**Search over share of Cu replaced by Ag for a target volume per atom in Cu3Rh (Cmmm)**

At which share of Cu replaced by Ag does the volume per atom of Cu3Rh (Cmmm) come to 12.028 Å³, within 0.200 Å³? This is determined by calculations with PBEsol in SIESTA. Only 0, 33.3, 66.7 and 100 % are available as settings for the runs.

Starting at 66.7 %, the result is 14.660 Å³. The result lies above the target. A second run at 33.3 % is made to find the direction and yields 13.406 Å³. Not far enough yet. At 0 %, further along, the value is 12.005 Å³. This agrees with the target within tolerance, which ends the search.